We have 15 films that contain strontium and want one with a surface energy of 0.645 J/m², allowing 0.030 J/m². Calculations with SevenNet-l3i5 in SevenNet are made for one candidate at a time.

The mean nearest-neighbour distance of each candidate is known from earlier calculations and is listed below.

| candidate | crystal structure | film | mean nearest-neighbour distance (Å) |
|---|---|---|---|
| SrCaGe(001) | Pnma | 4.6 Å | 3.0158 |
| SrAl2Si2(10-11) | P-3m1 | 6.5 Å | 2.6132 |
| SrAuSi3(100) | I4mm | 4.5 Å | 2.6323 |
| SrSc2HfGe2(100) | I4mm | 8.5 Å | 2.8281 |
| Sr2AgO4(001) | I4/mmm | 18.7 Å | 2.1793 |
| Sr2TiSnO6(100) | I4/m | 5.7 Å | 2.0279 |
| Sr2NF(001) | Fd-3m | 13.2 Å | 2.5947 |
| Sr2MgWO6(100) | I4/m | 8.3 Å | 2.0153 |
| SrHfO3(001) | Pnma | 5.7 Å | 2.0866 |
| SrAlGe(11-20) | P-6m2 | 10.7 Å | 2.7802 |
| SrCa4S5(11-20) | R-3m | 4.0 Å | 2.6737 |
| Sr3Ca(111) | Cu3Au type | 13.6 Å | 4.1193 |
| SrSnO3(001) | Pnma | 5.8 Å | 2.0945 |
| SrNi2As2(100) | I4/mmm | 8.3 Å | 2.4585 |
| SrMgO2(001) | Pnma | 10.8 Å | 2.1218 |

We let earlier results for films that contain strontium guide the choice. In those, a larger mean nearest-neighbour distance mostly came with a lower surface energy. First we calculate Sr2MgWO6(100) and find 1.229 J/m². Too high, then, and so the next candidate should have a larger mean nearest-neighbour distance. We take SrCaGe(001) (3.0158 Å) and find 0.313 J/m². A linear estimate from the last two results points to a mean nearest-neighbour distance of about 2.6532 Å. Of those left, SrCa4S5(11-20) is nearest at 2.6737 Å. It gives 0.720 J/m². Joining the last two results by a straight line, we expect the target at a mean nearest-neighbour distance near 2.7367 Å. The closest remaining candidate is SrAlGe(11-20) (2.7802 Å), which gives 0.631 J/m². The search is finished, since this crystal comes close enough to 0.645 J/m². It took four runs.